Finding the share of Pd replaced by Ir that gives Pd (fcc) a chosen lattice parameter a

At which share of Pd replaced by Ir does the lattice parameter a of Pd (fcc) reach 3.872 Å, within 0.004 Å? Calculations with PET-OMat-S in UPET 0.3.1 answer the question. Calculations are available only at 0, 25, 50, 75 and 100 %.

The calculation at 75 %, the first in the series, gives 3.886 Å.

As the value exceeds the target and the direction is not yet known, the next run is at 50 %. It gives 3.895 Å.

The last step led away from the target, so 100 %, on the opposite side, comes next. It gives 3.872 Å.

This meets the target of 3.872 Å within the tolerance, which ends the search.

The following table gives every run mentioned above, listed in the order they were made.

```
share replaced (%)  a (Å)
75                  3.886
50                  3.895
100                 3.872
```